**Screening crystals of space group I-42d by longitudinal speed of sound**

Which of 9 crystals of space group I-42d has a longitudinal speed of sound of 5.11 km/s, within 0.20 km/s? We calculate the longitudinal speed of sound for one candidate at a time with SevenNet-0 in SevenNet. The mean nearest-neighbour distance of every candidate is known from earlier calculations. The table lists them.

```
candidate  mean nearest-neighbour distance (Å)
MgSiN2                                    1.85
Al2GeSe                                   2.48
MgSiAs2                                   2.45
MnCdSe2                                   2.59
MgSiP2                                    2.34
Si2PbN4                                   1.82
BeGeN2                                    1.80
CdSiP2                                    2.35
CdGeP2                                    2.42
```

For crystals of space group I-42d, earlier results show that a larger mean nearest-neighbour distance mostly goes with a lower longitudinal speed of sound. This guides the choice.

The first candidate is MnCdSe2. Its longitudinal speed of sound comes out as 3.83 km/s. This lies below the target. We move to a smaller mean nearest-neighbour distance and pick CdGeP2 (2.42 Å). It gives 4.47 km/s. A straight line through the last two results puts the target at a mean nearest-neighbour distance of about 2.25 Å. The closest remaining candidate is MgSiP2, at 2.34 Å. It gives 6.82 km/s. Assuming a straight line through the last two results, the target lies at a mean nearest-neighbour distance of about 2.40 Å. We pick CdSiP2, whose mean nearest-neighbour distance of 2.35 Å is closest, and get 5.09 km/s. That matches the target of 5.11 km/s. The search ends here.